**Selecting, from films that contain iron, a crystal of given net spin moment per atom**

This section searches 9 films that contain iron for one whose net spin moment per atom equals 1.7 μB, allowing a deviation of 0.1 μB. Each candidate is calculated separately in SIESTA 5.4.2 with PBE. Prior to these calculations, the crystal structures were relaxed with PBEsol.

The density of states near the Fermi level of each candidate is known from earlier calculations and is listed in the following table.

```
candidate      crystal structure                    film  DOS within 0.2 eV of the Fermi level (states/eV per atom)
RbFe2Bi2(101)             I4/mmm                   3.5 Å                                                        0.6
Fe3Ge(111)                     –  8 Å, Fe at the surface                                                        0.6
FeCoB2(100)               Pmn2_1                   9.0 Å                                                        0.6
TlFeNiS2(100)              I-4m2                   5.5 Å                                                        0.5
Fe4Ni(100)                  C2/m                   5.7 Å                                                        1.0
Fe5Ni(010)                  Cmmm                   5.9 Å                                                        0.9
FePt(101)                 P4/mmm                  13.1 Å                                                        0.8
GaFe3(111)            Cu3Au type                   4.2 Å                                                        1.1
FeCo2Ge(110)             Heusler                   8.0 Å                                                        0.5
```

For films that contain iron, previous results suggest that the density of states near the Fermi level and the net spin moment per atom tend to rise together: those with a higher density of states near the Fermi level mostly have a larger net spin moment per atom. This serves as a guide in the present search.

1. The search begins with FeCoB2(100), for which the calculation gives 0.3 μB.
2. Since the result falls short of the target, the next candidate is chosen with a higher density of states near the Fermi level. This is Fe4Ni(100), with a density of states near the Fermi level of 1.0 states/eV per atom, and its calculation yields 2.4 μB.
3. A straight line through the last two results places the target at a density of states near the Fermi level of about 0.9 states/eV per atom. Of the remaining candidates, Fe5Ni(010) comes nearest, with 0.9 states/eV per atom, and it gives 2.3 μB.
4. The result is above the target, which points to a crystal with a lower density of states near the Fermi level. For FePt(101), with a density of states near the Fermi level of 0.8 states/eV per atom, the value obtained is 1.7 μB.

This crystal is therefore the one that was sought, and the search ends after four runs.